**Locating a prescribed maximum zone-centre phonon frequency without LO shift within crystals that contain sulfur**

There are 10 crystals that contain sulfur to choose from. We look for one with a maximum zone-centre phonon frequency without LO shift of 197.5 cm⁻¹, within 7.0 cm⁻¹, calculating one candidate at a time with PET-OMat-S in UPET.

The table below lists the volume per atom of each candidate, as known from earlier calculations.

```json
[
  {"candidate": "Na6LiAgS4", "structure": "C2/m", "volume per atom (Å³)": 23.549},
  {"candidate": "Mn3SeS2", "structure": "I-4m2", "volume per atom (Å³)": 23.666},
  {"candidate": "K6SeS2", "structure": "I4/mmm", "volume per atom (Å³)": 36.062},
  {"candidate": "Sn3SeS2", "structure": "I4/mmm", "volume per atom (Å³)": 25.914},
  {"candidate": "CrAgS2", "structure": "R3m", "volume per atom (Å³)": 18.505},
  {"candidate": "PdWS4", "structure": "Imma", "volume per atom (Å³)": 20.429},
  {"candidate": "BaS", "structure": "NiAs type", "volume per atom (Å³)": 33.854},
  {"candidate": "Au2PbS3", "structure": "Cc", "volume per atom (Å³)": 35.234},
  {"candidate": "Cd2Pb2SeS3", "structure": "P3m1", "volume per atom (Å³)": 31.785},
  {"candidate": "Zr2Pb3S7", "structure": "I4/mmm", "volume per atom (Å³)": 25.550}
]
```

Among crystals that contain sulfur, a larger volume per atom has in earlier results mostly gone together with a lower maximum zone-centre phonon frequency without LO shift. The search draws on this tendency.

Starting with CrAgS2, we obtain 365.7 cm⁻¹. The next candidate, Cd2Pb2SeS3, has a larger volume per atom of 31.785 Å³, since the last result was too high. It gives 265.9 cm⁻¹. This is too high, so a crystal with a larger volume per atom comes next. It is K6SeS2, with a volume per atom of 36.062 Å³, and it gives 195.1 cm⁻¹. This value is close enough to the target of 197.5 cm⁻¹. The search among the crystals ends here.